For ZnHgSeS (R3m) we search for the biaxial strain in the (0001) plane that gives a mean nearest-neighbour distance of 2.475 Å within 0.002 Å. Each run is a Stillinger-Weber calculation in LAMMPS. Calculations can be done at -3, -1.5, 0, +1.5 and +3 %, and at no other setting.

Our first setting is 0 %. It gives 2.464 Å. The value so far is too low. Since stretching a crystal usually moves its atoms apart, the next setting to try is +1.5 %, which gives 2.476 Å. That is within the tolerance, so the search ends here. Interpolation between our runs puts the exact value of 2.475 Å at roughly +1.38 %.